### Selecting a crystal from films that contain platinum by its surface energy

A surface energy of 2.474 J/m², within 0.050 J/m², is the target. The 12 candidates are films that contain platinum, and each is calculated individually with EAM in LAMMPS 22 Jul 2025.

For each candidate, the mean nearest-neighbour distance is available from earlier calculations. The table that follows gives these values.

```
candidate      crystal structure    film  mean nearest-neighbour distance (Å)
AgAuPt2(010)                C2/m   7.0 Å                               2.6571
CoNiPdPt(110)               P4mm   7.5 Å                               2.5681
FeCoNiPt(110)               Pmm2   8.4 Å                               2.4843
CoPt(110)                 P4/mmm   5.6 Å                               2.5674
Ag3Pt(111)            Cu3Au type   4.6 Å                               2.6845
CoNi2Pt3(110)             P4/mmm   3.8 Å                               2.5531
CoNiPt2(110)                Pmmm   6.4 Å                               2.5495
TaPt3(100)                  Pmmn   9.1 Å                               2.6766
CuAu2Pt3(100)               C2/m   4.2 Å                               2.5886
FeCoPt(11-20)               P3m1   4.0 Å                               2.4902
Au5Pt(100)                  C2/m  21.2 Å                               2.8200
NiPdPt2(110)                Pmmm   8.9 Å                               2.6124
```

Among films that contain platinum, a larger mean nearest-neighbour distance mostly goes with a lower surface energy, as earlier results show. The search uses this to choose the next candidate. Beginning with CoPt(110), the calculated surface energy is 2.544 J/m². Since the result lies above the target, a crystal with a larger mean nearest-neighbour distance is taken next: CuAu2Pt3(100), at 2.5886 Å, which gives 1.916 J/m². A straight line through the last two results puts the target at a mean nearest-neighbour distance of about 2.5698 Å. Of the crystals left, CoNiPdPt(110) comes nearest (2.5681 Å) and gives 2.109 J/m². The three runs did not yield a crystal that meets the target of 2.474 J/m². On the basis of the results and the search rule, such a crystal would have a mean nearest-neighbour distance between 2.5674 Å and 2.5681 Å. There is no remaining candidate in that range. The closest value obtained was 2.544 J/m², for CoPt(110).